# The effective hole mass of crystals of space group I-4 that contain phosphorus: a search for a target value

Calculations with PBEsol in GPAW 26.7.0 are used to search 13 crystals of space group I-4 that contain phosphorus. The target is an effective hole mass of 0.25 mₑ, with a tolerance of 0.03 mₑ. One candidate is calculated at a time.

Each candidate's band gap is available from earlier calculations. These values appear in the table that follows.

<table>
<tr><th>candidate</th><th>band gap (eV)</th></tr>
<tr><td>MgCdSn2P4</td><td>0.86</td></tr>
<tr><td>LiZnPS4</td><td>2.55</td></tr>
<tr><td>Mg2SiPbP4</td><td>0.89</td></tr>
<tr><td>Ga4InAs4P</td><td>0.53</td></tr>
<tr><td>Al5AsP4</td><td>1.41</td></tr>
<tr><td>LiZnPTe4</td><td>0.37</td></tr>
<tr><td>AlCuSn2P4</td><td>0.65</td></tr>
<tr><td>LiZnPSe4</td><td>1.56</td></tr>
<tr><td>AlIn4SbP4</td><td>0.80</td></tr>
<tr><td>LiBePS4</td><td>2.58</td></tr>
<tr><td>Al4SbAs2P</td><td>0.98</td></tr>
<tr><td>Be2GeSnP4</td><td>0.78</td></tr>
<tr><td>SbPS4</td><td>0.36</td></tr>
</table>

Earlier results suggest a rule that holds for crystals of space group I-4 that contain phosphorus. Where the band gap is larger, the effective hole mass is mostly larger as well. We follow this rule in choosing candidates. A first calculation, for AlIn4SbP4, gives an effective hole mass of 0.15 mₑ. The result lies below the target. We therefore turn to a crystal with a larger band gap: Al4SbAs2P, at 0.98 eV. Its value is 0.25 mₑ. This crystal meets the requirement, and the search ends.